Using GPAW with WC, we calculate the minimum direct gap of 17 crystals of three elements, one at a time, until one reaches 2.84 eV within 0.10 eV. The geometries used here come from earlier relaxations with PBEsol. The table below gives the known mean atomic mass of every candidate.

```
candidate  structure  mean atomic mass (u)
TaAlO4          Pbcn                    45
CaMg2As2       P-3m1                    48
CaMg2Bi2       P-3m1                   101
NaMgF3          Cmcm                    21
Ba3SeS2        P-3m1                    93
GaInS3          C2/m                    56
Zn4S3O            Cm                    47
Hf3TiO8         Immm                    59
AlInP2          P3m1                    51
AlInO3           R32                    38
ZrTi3O8         C222                    30
ScNbF8          Amm2                    29
HfSnO4         P-4m2                    60
SrZn2P2        P-3m1                    56
GaAlN2           R3m                    31
Cd2Sb2O7       Fd-3m                    53
AlGaS3            Cm                    39
```

In earlier results for crystals of three elements, candidates with a higher mean atomic mass were mostly those with a smaller minimum direct gap. This informs which one we try next.

Starting with NaMgF3, we obtain a minimum direct gap of 6.81 eV. To bring the value down, the search moves to a higher mean atomic mass and takes HfSnO4 (60 u), which gives 2.04 eV. By a linear estimate the target lies at a mean atomic mass of about 53 u. Cd2Sb2O7 (53 u) is the nearest candidate left and gives 0.48 eV. Against expectation, Cd2Sb2O7 moved the result away from the target. The mean atomic mass is clearly only part of the picture, and we continue. Since the value falls short, we try ScNbF8, whose mean atomic mass is lower at 29 u. It gives 4.21 eV. A straight line through the last two results puts the target at a mean atomic mass of about 38 u. The closest remaining candidate is AlInO3 (38 u), which gives 2.79 eV. That matches the target of 2.84 eV, so this is the crystal sought.